At which pressure does the lattice parameter a of ZnCdTe2 (P-4m2) come to 4.35 Å, within a tolerance of 0.01 Å? This is established through calculations with MACE-MPA-0+D3(BJ) using MACE. The set of permitted settings comprises 0, 1.5, 3 and 4.5 GPa and nothing beyond these.

The starting point is 4.5 GPa, which gives 4.31 Å. It is known that pressure usually shortens the lattice parameters. As the value at this stage is too low, the search proceeds to 1.5 GPa, which gives 4.40 Å.

According to a linear estimate from the last two runs, the target lies at about 3.2 GPa. The calculation is carried out at 3 GPa, the nearest available setting, and produces 4.35 Å. The value falls within the accepted tolerance, which brings the search to an end after three runs.

All of the runs are collected below, in the sequence in which they were made.

<table>
<tr><th>pressure (GPa)</th><th>a (Å)</th></tr>
<tr><td>4.5</td><td>4.31</td></tr>
<tr><td>1.5</td><td>4.40</td></tr>
<tr><td>3</td><td>4.35</td></tr>
</table>